Which of the crystals that contain tantalum has the wanted electronic permittivity

Among 11 crystals that contain tantalum, we look for an electronic permittivity of 18.4, within 0.1. Calculations with PBEsol in VASP test the candidates one after another.

From earlier calculations, we already have the band gap for each candidate:

| candidate | band gap (eV) |
|---|---|
| MgTaVO6 (Amm2) | 1.8 |
| YTaSiGeO8 (I-4) | 3.5 |
| Sr2TaAlO6 (I4/m) | 3.6 |
| TaIrSn (half-Heusler) | 0.9 |
| Ta2O5 (Cmmm) | 2.1 |
| LuYTa2O8 (P2) | 4.0 |
| TaNbGa2O8 (P2) | 3.2 |
| Li2MgTa2O7 (I4/mmm) | 2.1 |
| Sr2TaBiO6 (R-3) | 2.3 |
| KLiTa2O6 (C2) | 4.2 |
| K3Ta2NbO9 (P4/mmm) | 1.6 |

The choice is guided by earlier results. In crystals that contain tantalum, a larger band gap mostly comes with a lower electronic permittivity.

The first candidate is LuYTa2O8. Its electronic permittivity comes out at 4.7.

Too low. We move to a smaller band gap and pick TaIrSn (0.9 eV). The result is 18.4.

This is within the tolerance. It is the crystal we were looking for.